# Searching crystals that contain titanium for a chosen longitudinal speed of sound

We have 13 crystals that contain titanium. We want one whose longitudinal speed of sound is 5.1 km/s, give or take 0.1 km/s. Candidates are calculated one by one with PET-OMAD-S in UPET 0.3.1. The mean atomic mass of each candidate is known in advance. Here it is.

```json
[
  {"candidate": "HfTiRuN3", "structure": "P3m1", "mean atomic mass (u)": 61.57},
  {"candidate": "Zr2Ti4NbN7", "structure": "R-3m", "mean atomic mass (u)": 40.35},
  {"candidate": "Ti3Ta3Si4", "structure": "Amm2", "mean atomic mass (u)": 79.88},
  {"candidate": "TiNiGe", "structure": "half-Heusler", "mean atomic mass (u)": 59.73},
  {"candidate": "TiAgIr2", "structure": "P4/mmm", "mean atomic mass (u)": 135.04},
  {"candidate": "TiSn3TeSe3S4", "structure": "Cm", "mean atomic mass (u)": 74.73},
  {"candidate": "Ti2Mo2CN3", "structure": "R3m", "mean atomic mass (u)": 42.71},
  {"candidate": "HfTi2CN2", "structure": "I4/mmm", "mean atomic mass (u)": 52.37},
  {"candidate": "TiZnCuAgS4", "structure": "I-4", "mean atomic mass (u)": 51.61},
  {"candidate": "ZrTiV2Si8", "structure": "C222", "mean atomic mass (u)": 38.80},
  {"candidate": "ScTi7", "structure": "P-6m2", "mean atomic mass (u)": 47.50},
  {"candidate": "TiTaN2", "structure": "P-3m1", "mean atomic mass (u)": 64.21},
  {"candidate": "Hf2Ti2VN5", "structure": "R-3m", "mean atomic mass (u)": 57.37}
]
```

For crystals that contain titanium, earlier results link mean atomic mass and longitudinal speed of sound. Where the mean atomic mass is higher, the longitudinal speed of sound is mostly lower. That steers the search. Start with HfTiRuN3. The calculated longitudinal speed of sound is 6.8 km/s. Too high. The next candidate should have a higher mean atomic mass. We take Ti3Ta3Si4 (79.88 u), which gives 6.1 km/s. This is above the target. Next comes TiAgIr2, whose mean atomic mass is higher: 135.04 u. It gives 5.1 km/s. This crystal meets the target of 5.1 km/s. The search is complete.